At what biaxial strain in the (10-10) plane is the Fermi velocity of WMoN2 (P-3m1) equal to 7.126 ×10⁵ m/s, within 0.030 ×10⁵ m/s? We answer with PBE runs in FLEUR. We may compute the crystal at 0, +0.8, +1.6 and +2.4 % and at no other setting.

The first run, at 0 %, gives 7.241 ×10⁵ m/s. Result of the first run: too high, at the end of the range. Hence the search continues on the one remaining side, with +1.6 %, which gives 6.926 ×10⁵ m/s. A linear estimate gives about +0.58 %. The nearest setting that can be run is +0.8 %. It gives 7.117 ×10⁵ m/s. The result meets the target 7.126 ×10⁵ m/s within the tolerance, so no further run is needed.